Which biaxial strain in the (0001) plane brings the volume per atom of AlSb (wurtzite) to 30.727 Å³, within 0.040 Å³? Calculations with CHGNet 0.3.0, carried out in the chgnet package, settle this. The available runs are limited to 0, +0.8, +1.6 and +2.4 %.

The search starts at 0 %, where the value is 29.965 Å³.

The current value is too low. Since stretching a crystal usually gives it more volume, the setting should move accordingly. The next run uses +0.8 %. Its value is 30.237 Å³.

A straight line through the last two runs reaches the target at about +2.24 %. The nearest available setting is +2.4 %, and it gives 30.741 Å³.

The result falls within the tolerance around the target. The search is complete after three runs.

The complete sequence of runs is given in the table that follows. Each row corresponds to one run, in chronological order.

| strain (%) | volume per atom (Å³) |
|---|---|
| 0 | 29.965 |
| 0.8 | 30.237 |
| 2.4 | 30.741 |